### Finding a target maximum zone-centre phonon frequency without LO shift among crystals of space group P4/mmm

The task: find, among 11 crystals of space group P4/mmm, one with a maximum zone-centre phonon frequency without LO shift of 137.64 cm⁻¹, to within 10.00 cm⁻¹. Each candidate is calculated separately with MACE-MPA-0 in MACE 0.3.16.

The table lists the volume per atom for each candidate. These values come from earlier calculations.

| candidate | volume per atom (Å³) |
|---|---|
| CrFe2CoNi8 | 11.157 |
| Al2CuAg | 15.039 |
| AlInNi2 | 13.905 |
| V2MnCo | 11.982 |
| ZrSiN2 | 11.262 |
| GeSnTeS | 26.361 |
| Al4NiCu | 15.764 |
| VWGe4 | 15.152 |
| TiAlCo2 | 12.453 |
| SrTa2PbO6 | 13.517 |
| La2TiNiO6 | 12.170 |

For crystals of space group P4/mmm, a larger volume per atom mostly means a lower maximum zone-centre phonon frequency without LO shift. We use this to choose the next candidate.

We calculate CrFe2CoNi8 first. It gives 262.20 cm⁻¹. Since the result is too high, we choose a crystal with a larger volume per atom. This is AlInNi2, at 13.905 Å³. Its result is 260.48 cm⁻¹. This is too high. So the next crystal should have a larger volume per atom. We take Al4NiCu, with volume per atom 15.764 Å³. It gives 361.44 cm⁻¹. The result for Al4NiCu moved away from the target. This goes against the rule of thumb. So volume per atom is not all that counts. The search goes on. Since the result is too high, we choose a crystal with a larger volume per atom. This is GeSnTeS, at 26.361 Å³. Its result is 140.71 cm⁻¹. This crystal meets the target of 137.64 cm⁻¹. The search ends after four runs.